**A search over share of Se replaced by S for a given lattice parameter b in SiGeSn2Se8 (single layer)**

To see at which share of Se replaced by S SiGeSn2Se8 (single layer) attains a lattice parameter b of 12.92 Å, within 0.03 Å, we run a sequence of calculations with PBE in VASP. It is worth stating the constraint explicitly: the only settings available for runs are 0, 25, 50, 75 and 100 %.

A first run at 75 % yields 12.45 Å. That is too low, and from one run we cannot tell which way to go. So we try 50 % as well, which gives 12.57 Å. Since the change went the right way but not far enough, the next run is at 25 %. It gives 12.78 Å. From a linear estimate based on the last two runs, the target should lie near 8 %. The run at 0 %, as close as the settings allow, gives 12.92 Å. With this the target of 12.92 Å is reached within the tolerance, and the search ends after four runs.